Setting the band gap of Al4SbAsP2 (Pmm2) by pressure

Which pressure gives Al4SbAsP2 (Pmm2) a band gap of 0.99 eV? A deviation of up to 0.01 eV is accepted. The band gap is calculated with HSEsol in VASP. PBEsol was used for the relaxation that preceded these calculations. The available settings are 0, 2, 4 and 8 GPa. No others can be computed.

Start at 0 GPa. This gives 1.15 eV.

The value from the first run is too high. That run used an extreme setting, so every remaining setting lies on one side. We try 4 GPa next and get 1.00 eV. Close enough to the target of 0.99 eV. The search ends after two runs.